### A target density among crystals of space group P3m1

Here there are 12 crystals of space group P3m1, and the goal is the one whose density comes to 5.54 g/cm³, within 0.10 g/cm³. Each candidate is calculated separately with LDA, using CP2K.

For every candidate the mean atomic mass is already known, and here it is:

\begin{tabular}{lr}
\hline
candidate & mean atomic mass (u) \\
\hline
In5Ni2Ag2Bi & 111.62 \\
Al2GaN3 & 27.62 \\
ZnHgSe2 & 105.98 \\
Al2GaB3As6 & 50.47 \\
AlBSbP & 47.63 \\
Cd3HgTe2SeS & 113.01 \\
In2TeSe & 109.05 \\
Cd2HgSeS2 & 94.75 \\
Al2InSbAs2 & 73.40 \\
Al2InBiAs2 & 87.93 \\
GaTlSeS & 96.28 \\
SiGeC & 37.58 \\
\hline
\end{tabular}

For crystals of space group P3m1, earlier results show that the mean atomic mass and the density mostly rise together, with a higher mean atomic mass going along with a higher density, and that guides the search.

First up is In5Ni2Ag2Bi, which gives 9.20 g/cm³. The result is too high, so a crystal with a lower mean atomic mass comes next: SiGeC, with a mean atomic mass of 37.58 u. It gives 4.09 g/cm³. The linear estimate from the last two results is a mean atomic mass of about 58.59 u. Of those left, Al2GaB3As6 is nearest, with 50.47 u, and it comes out at 4.77 g/cm³. Following a straight line through the last two results lands at a mean atomic mass near 65.07 u. Al2InSbAs2, at 73.40 u, is the nearest remaining match, and it gives 4.70 g/cm³. The rule of thumb let us down with Al2InSbAs2, whose result moved away from the target. The mean atomic mass is only part of the picture, and we continue. We're below the target, so we pick Al2InBiAs2, whose mean atomic mass of 87.93 u is higher. That gives 5.49 g/cm³. So the search stops here, since this crystal is the one we were after, found after five runs.